Which of 10 films that contain magnesium gives an ionisation energy of 6.72 eV? We accept results within 0.07 eV. Calculations use PBEsol in VASP 6.6.1, one candidate at a time. The table below shows the band gap for each candidate. These values come from earlier calculations.

```
candidate        crystal structure                     film  band gap (eV)
Mg2Zn3Te5(100)                Imm2                    4.4 Å            2.6
Na2MgCl4(100)                 Pbam                   17.2 Å            4.0
Mg2ZnO3(001)                I4/mmm                   12.7 Å            2.2
MgGeO3(100)                   Pnma                   10.3 Å            2.1
Mg2CdO3(110)                I4/mmm                    6.7 Å            1.4
Mg2ZnBeO4(110)                   –   8 Å, Be at the surface            2.6
MgZnHgTe3(100)                Imm2                    8.9 Å            1.3
Mg3BeSi2(111)                    –  15 Å, Be at the surface            0.2
Mg2Zn2Te3S(010)                 Cm                    6.4 Å            1.9
MgCd2Te3(010)                 Imm2                   13.7 Å            1.6
```

We pick candidates using earlier results for films that contain magnesium. In that group, band gaps and ionisation energies mostly rise together. The search begins with Mg3BeSi2(111), which gives 4.81 eV. The result is below the target. The next candidate should have a larger band gap. We take Mg2Zn3Te5(100), whose band gap is 2.6 eV, and get 5.58 eV. Below target. The next choice is Na2MgCl4(100), with a larger band gap of 4.0 eV. Its result is 6.73 eV. This crystal meets the target of 6.72 eV within the tolerance. We stop here, after three runs.